We're looking through 8 crystals of two elements for a volume per atom of 23.94 Å³, with a tolerance of 0.70 Å³. The volume per atom of each candidate is calculated with r2SCAN+D3(BJ) in VASP as we go.

What we have to start with is the mean atomic mass of each one:

| candidate | structure | mean atomic mass (u) |
|---|---|---|
| NaCr | CsCl type | 37.49 |
| MgO | zinc blende | 20.15 |
| TiO | CsCl type | 31.93 |
| NbRu | P4/mmm | 96.99 |
| PbSe | Cmcm | 143.09 |
| HfSb2 | P4/nmm | 140.67 |
| KBr | rock salt | 59.50 |
| TaN | zinc blende | 97.48 |

So for crystals of two elements, earlier results say the mean atomic mass and the volume per atom mostly rise together. A higher mean atomic mass tends to mean a larger volume per atom, and we pick on that basis. We start with TaN, whose volume per atom comes out as 13.21 Å³. Below the target. Next is PbSe, whose mean atomic mass is higher at 143.09 u, giving 28.43 Å³. A straight line through the last two results puts the target at a mean atomic mass of about 129.63 u. Of the candidates left, HfSb2 is nearest, at 140.67 u, and gives 23.76 Å³. This is the crystal that meets 23.94 Å³, and we stop.